Search for a target formation energy among crystals of three elements

Out of 15 crystals of three elements, I wanted one whose formation energy came to -0.611 eV/atom within 0.100 eV/atom. I ran LDA calculations in SIESTA 5.4.2, one candidate after another.

The mean nearest-neighbour distance of each candidate was already known from earlier calculations:

| candidate | mean nearest-neighbour distance (Å) |
|---|---|
| TaSn2Te6 (P-3m1) | 2.8974 |
| W3MoO12 (Cm) | 1.7957 |
| MgZrO3 (P4mm) | 2.0112 |
| In4As3P (P-43m) | 2.5818 |
| CaSeO4 (P6_222) | 1.7998 |
| WGeSe4 (P2/m) | 2.5312 |
| Ta2CuW (P4/mmm) | 2.6975 |
| In5Sb4N (R3m) | 2.6076 |
| Co3NiSi8 (Pmmm) | 2.2820 |
| ScGaN2 (P-3m1) | 2.1542 |
| MgZnO2 (R3m) | 1.9524 |
| NaLiTe (P4/nmm) | 2.8589 |
| In3SbP2 (P3m1) | 2.5738 |
| Mg8SiGe3 (Pm-3m) | 2.7337 |
| Pb3TeS2 (I4/mmm) | 2.9312 |

For crystals of three elements, a larger mean nearest-neighbour distance had mostly gone with a higher formation energy in earlier results. I chose candidates with that in mind. I started with CaSeO4, which gave -1.759 eV/atom. Too low, so I moved to a larger mean nearest-neighbour distance and tried Co3NiSi8, whose mean nearest-neighbour distance is 2.2820 Å. The result was -0.592 eV/atom. The result was within the tolerance, so the search among the crystals ended here after two runs.